### Finding the share of Te replaced by S that gives BiSb3Te4Se2 (single layer) a prescribed lattice parameter a

Calculations with PBEsol in VASP are used to determine the share of Te replaced by S at which the lattice parameter a of BiSb3Te4Se2 (single layer) equals 4.00 Å, within 0.01 Å. It is assumed that runs are possible at 0, 25, 50, 75 and 100 % and at no other settings.

At 50 %, the calculation yields 4.07 Å.

This is too high, and from a single run the direction of the next step cannot be known. A second run is therefore made at 75 %, giving 4.00 Å.

This is within the tolerance, and the search is ended.